For WO3 (ReO3 type), the aim is a uniaxial stress of 2.722 GPa, within 0.500 GPa. The strain along [111] under uniaxial stress is varied, and each setting is calculated with r2SCAN in VASP 6.6.1. Calculations are available only at -2.4, -1.2, +1.2 and +2.4 %.

The initial run is made at −2.4 % and gives −4.708 GPa. So far the value is too low. The relevant fact is that more stretching needs more tensile stress. Accordingly, +1.2 % is tried next. Its result is 2.444 GPa. This lies within the tolerance of the target, and the search ends.